# Tuning the density of states near the Fermi level of HfPd2 (I4/mmm) by thickness of a film with (110) faces

To find the thickness of a film with (110) faces at which the density of states near the Fermi level of HfPd2 (I4/mmm) comes to 0.57 states/eV per atom within 0.01 states/eV per atom, we ran PBE calculations in CP2K. Calculations could be set up at 4.8, 7.3, 9.7 and 12.1 Å and at no other settings.

Starting at 4.8 Å, we obtained 0.61 states/eV per atom. After the first run at the end of the range gave too high a value, the only settings left were on one side of it. We ran 9.7 Å next. The result was 0.53 states/eV per atom. The target lay between the results at 4.8 Å and 9.7 Å, so the next run was at 7.3 Å, between the two. It gave 0.56 states/eV per atom. The value was within the tolerance, so we stopped after three runs.